Target for this search: a transverse strain of 0.345 % for Ge5C3 (P-43m), within 0.060 %, set by choosing the strain along [001] under uniaxial stress. The runs are done with GFN1-xTB in tblite. The available settings are -2, -1, +1 and +2 %, and runs at settings in between are not possible.

The search begins at -2 %, which gives 0.632 %. The value so far is too high. Because a crystal that is stretched in one direction usually shrinks across it, the next run uses +1 %, which gives -0.300 %. Next, -1 % is chosen as the setting nearest to -1.1 %, where a straight line through the last two runs meets the target. It gives 0.310 %. At -1 %, the result of 0.310 % lies within the tolerance, so the search ends after three runs.